To find a crystal with a band gap of 3.02 eV (tolerance 0.20 eV) among 12 crystals that contain germanium, we calculated candidates individually with mBJ in VASP. The crystal structures used here had previously been relaxed with PBE. The mean atomic mass of each candidate is already known and listed below.

```
candidate     structure  mean atomic mass (u)
Zn2Ga2CdGeO8         Cm                    42
Hf2TiGeO8          Pmmm                    50
ZrHfTiGeO8         Pmmm                    43
Ge3SnS4            Cmmm                    58
WSi2GeO8             Pm                    37
Mg2HfGeO6            R3                    40
Si2GeN4             R3m                    26
TiBe2GeO6            R3                    23
In2Ge2O7           C2/m                    44
ZnGa2Cd2GeO8         Cm                    45
ZrHf2GeO8          Pmm2                    54
ZnCu2GeSe4        I-42m                    73
```

In earlier results for crystals that contain germanium, those with a higher mean atomic mass were mostly found to have a smaller band gap, and the candidates were selected accordingly.

With ZrHf2GeO8 as the first candidate, the band gap is 2.32 eV. With the value below the target, we turned to Hf2TiGeO8, whose mean atomic mass is lower at 50 u, giving 3.10 eV. Accordingly, this is the crystal being sought, found after two runs.